Goal: a change in volume per atom of 4.886 %, within 0.200 %. Candidates: 10 sulfur-doped crystals. Method: MACE-MPA-0 in MACE, one candidate per run. Each candidate's distance to the site's neighbours has been calculated before. The values are listed below.

```json
[
  {"candidate": "IrO2", "crystal structure": "P4_2/mnm", "defect": "S-doped, cell of 24 atoms", "mean distance to neighbours (Å)": 2.1290},
  {"candidate": "AlGa4As5", "crystal structure": "I-4", "defect": "S-doped, cell of 30 atoms", "mean distance to neighbours (Å)": 2.5004},
  {"candidate": "HfNb3C2N2", "crystal structure": "P-6m2", "defect": "S-doped, cell of 32 atoms", "mean distance to neighbours (Å)": 2.4542},
  {"candidate": "Cs2BrCl", "crystal structure": "P4/mmm", "defect": "S-doped, +1.2% biaxial strain in the (001) plane, cell of 32 atoms", "mean distance to neighbours (Å)": 3.8872},
  {"candidate": "AlP", "crystal structure": "Imm2", "defect": "S-doped, −1% biaxial strain in the (110) plane, cell of 32 atoms", "mean distance to neighbours (Å)": 2.4464},
  {"candidate": "Ca3SiO", "crystal structure": "Imma", "defect": "S-doped, cell of 30 atoms", "mean distance to neighbours (Å)": 2.6251},
  {"candidate": "YBi2BrO4", "crystal structure": "P4/mmm", "defect": "S-doped, cell of 32 atoms", "mean distance to neighbours (Å)": 3.6696},
  {"candidate": "Y4MgZnSe8", "crystal structure": "F-43m", "defect": "S-doped, cell of 28 atoms", "mean distance to neighbours (Å)": 2.6969},
  {"candidate": "B2PN", "crystal structure": "Cm", "defect": "S-doped, cell of 24 atoms", "mean distance to neighbours (Å)": 1.9159},
  {"candidate": "MgF2", "crystal structure": "P4_2/mnm", "defect": "S-doped, −1% biaxial strain in the (001) plane, cell of 24 atoms", "mean distance to neighbours (Å)": 2.4225}
]
```

For sulfur-doped crystals, a larger distance to the site's neighbours mostly means a smaller change in volume per atom. We use this to choose the next candidate. First candidate: S-doped IrO2. Result: 3.652 %. This is too low. So the next crystal should have a smaller distance to the site's neighbours. We take S-doped B2PN, with distance to the site's neighbours 1.9159 Å. It gives 5.012 %. This meets the target. S-doped B2PN gives 5.012 %. The search took two runs.